The search is for one of 9 films that contain selenium with an ionisation energy of 5.46 eV, give or take 0.04 eV. Each candidate is calculated in turn with PBEsol in Quantum ESPRESSO 7.5. For the geometry, an earlier relaxation with PBE was used. Earlier calculations already give the band gap of each candidate, as listed below.

| candidate | crystal structure | film | band gap (eV) |
|---|---|---|---|
| InCuSe2(110) | I-42d | 8.3 Å | 0.58 |
| Cd3Te2Se(010) | Imm2 | 13.8 Å | 0.98 |
| Pb3TeSe2(100) | Immm | 8.9 Å | 0.79 |
| Zr2Ti2SeO7(100) | – | 8 Å, Se at the surface | 2.47 |
| HgSe(110) | zinc blende | 6.6 Å | 0.62 |
| In2Se3(110) | Imm2 | 11.6 Å | 1.19 |
| CdSe2(001) | Pa-3 | 13.5 Å | 0.53 |
| GeSe2(100) | Fdd2 | 12.7 Å | 1.15 |
| Cd5Te3Se2(110) | – | 12 Å, Se at the surface | 0.92 |

For films that contain selenium, earlier results show that band gap and ionisation energy tend to rise together: a larger band gap mostly means a higher ionisation energy. We use this to pick the next candidate.

HgSe(110) goes first, and its ionisation energy comes out at 5.37 eV. That falls short of the target, which points to a larger band gap. The choice is Pb3TeSe2(100), with a band gap of 0.79 eV, and it comes out at 4.67 eV. With Pb3TeSe2(100), the value moved away from the target rather than toward it. The band gap is a guide, not the whole answer, so we carry on. Since the value falls short, we look for a larger band gap and choose GeSe2(100), with 1.15 eV. Its result is 5.46 eV. That matches the target of 5.46 eV, so this crystal is the one the search was after.